At which biaxial strain in the (10-10) plane does Ti2GeC (P6_3/mmc) have a volume per atom of 13.08 Å³, within 0.01 Å³? Calculations with PBEsol in Quantum ESPRESSO provide the answer. The calculations can only be run at the following settings: 0, +0.5, +1 and +1.5 %.

A first calculation at 0 % yields 12.99 Å³. Our current result is too low. We know from physics that stretching a crystal usually gives it more volume. This points to +0.5 % as the next setting, and the calculation gives 13.08 Å³. This agrees with the target within the tolerance, which concludes the search.